For Li8HfO6 (R-3), the aim was to find the biaxial strain in the (0001) plane at which the minimum direct gap reaches 7.1 eV, to within 0.1 eV. The calculations were made with HSE06@PBE in GPAW. Before these calculations, the structures were relaxed with PBEsol. Runs are possible only at the following settings: 0, +1.2, +2.4 and +3.6 %.

The calculation at 0 %, the first of the series, gave 7.4 eV. With the extreme setting of the first run giving too high a result, every remaining candidate lay on a single side of it. Of these, +1.2 % was tried next, and the calculation returned 7.3 eV.

On a straight line through the two latest runs, the target falls at about +3.6 %. The run at +3.6 %, the closest available, gave 6.8 eV. Drawing a straight line through the last two results, one arrives at about +2.2 %. The closest setting available is +2.4 %, and it gave 7.1 eV. As this is within the tolerance, no further runs were needed. The search took four runs in total.

The following table summarises each run in turn, from first to last.

\begin{tabular}{lr}
\hline
strain (\%) & minimum direct gap (eV) \\
\hline
0 & 7.4 \\
1.2 & 7.3 \\
3.6 & 6.8 \\
2.4 & 7.1 \\
\hline
\end{tabular}